This brief looks among 13 crystals that contain gallium for one with a density of 4.81 g/cm³, with a tolerance of 0.04 g/cm³. Runs use LDA in GPAW, one candidate at a time.

The mean atomic mass is already known for each candidate, as listed below.

```
candidate    structure  mean atomic mass (u)
Al2GaAs2P        I-4m2                 50.75
Ga2AsP           I-42d                 61.34
GaInSe2           P3m1                 85.62
GaSe             P-6m2                 74.35
Zn2GaAgS4        I-42m                 54.57
GaInSeS           P3m1                 73.89
GaIn3As3P         Pmm2                 83.74
Ga4TeSe3          P3m1                 80.43
GaAlAs2         Pmc2_1                 61.64
Al4GaIn3As8       Amm2                 70.09
Ga2CdTe4           I-4                108.89
GaSe            P6_3mc                 74.35
GaInP2            P3m1                 61.62
```

For crystals that contain gallium, earlier results show mean atomic mass and density mostly rising together: a higher mean atomic mass usually means a higher density. I pick candidates accordingly.

My first run is for GaIn3As3P. The density is 5.50 g/cm³. The result is above the target. Next is GaAlAs2, whose mean atomic mass is lower at 61.64 u. It gives 4.58 g/cm³. Fitting a straight line to the last two results gives a mean atomic mass of about 67.16 u. The nearest candidate left is Al4GaIn3As8, at 70.09 u, which gives 4.84 g/cm³. The result is close enough to 4.81 g/cm³. I take this crystal as the answer.